This search targets a mean nearest-neighbour distance of 2.7550 Å, within 0.0010 Å, for AgAsSe2 (R-3m). The variable is the pressure, and SevenNet-l3i5 calculations in SevenNet supply each value. Runs are available at 0, 0.5, 1, 1.5 and 2 GPa and at no other settings.

The search starts at 0 GPa, where the result is 2.7721 Å. The search now has a value that is too high. Because pressure usually brings the atoms closer together, it turns to 0.5 GPa, and this run produces 2.7664 Å.

Drawing a straight line through the two latest results puts the target near 1.50 GPa. At 1.5 GPa, the closest setting on offer, the result is 2.7554 Å. This meets the target of 2.7550 Å within the tolerance, so no further runs are needed.